One candidate at a time, PBEsol calculations in GPAW give the effective hole mass of 11 crystals of two elements, until one reaches 0.382 mₑ within 0.070 mₑ. The following table lists the minimum direct gap for each candidate, taken from earlier calculations.

```
candidate    structure  minimum direct gap (eV)
SiGe              Pmna                      0.5
Si3Ge7             R3m                      0.3
ZrO2          fluorite                      3.8
CaF2          fluorite                      7.5
CO2               C2/c                      5.6
BeSe       zinc blende                      4.2
GeSe2            I-42d                      1.6
CdP2            Pna2_1                      1.7
SiGe              Pmma                      0.5
Y2Se3            P-3m1                      1.5
ZnSe       zinc blende                      1.2
```

The choice of candidate follows a trend from earlier results for crystals of two elements: where the minimum direct gap is larger, the effective hole mass is mostly larger as well. Calculation of CdP2 comes first and gives 0.537 mₑ. To lower the result, the search moves to a smaller minimum direct gap, choosing ZnSe (1.2 eV). Its result is 0.220 mₑ. Drawing a straight line through the last two results places the target near a minimum direct gap of 1.5 eV. Next is Y2Se3 (1.5 eV), which gives 0.258 mₑ. To raise the result, the search moves to a larger minimum direct gap, choosing GeSe2 (1.6 eV). Its result is 0.374 mₑ. The result is close enough to the target, and the search stops at this crystal.